The pressure of ZnS (zinc blende) was to be brought to −5.8 GPa, within 0.2 GPa, by choice of the isotropic strain. The runs used r2SCAN in the unnamed code. The set of settings was fixed in advance at +0.5, +1, +1.5, +2, +2.5 and +3 %, so runs could be made at these values only.

The first run, at +2 %, gave −4.1 GPa. Because compressing the lattice raises the pressure and the value so far was too high, the setting +3 % was tried next. It gave −5.8 GPa. This was within the tolerance, and the search ended after two runs.